# Thickness of a film with (10-10) faces needed to reach a target minimum direct gap in CdS (wurtzite)

Using PBE in VASP, we determine at which thickness of a film with (10-10) faces the minimum direct gap of CdS (wurtzite) comes to 1.448 eV, within 0.030 eV. All structures were first relaxed with PBEsol. Only then were the listed properties calculated, with a different method. The runs were limited to 3.6, 7.2, 10.7 and 14.3 Å, and any answer has to be chosen from among these settings.

The search starts at 7.2 Å, and the value there is 1.662 eV. This is too high, and with only one run it is not yet clear which way to go. A second run is therefore made at 3.6 Å, giving 2.016 eV.

The value moved away from the target, so the next calculation goes the other way, to 14.3 Å. The result is 1.431 eV. This meets the target within the tolerance, and the search stops after three runs.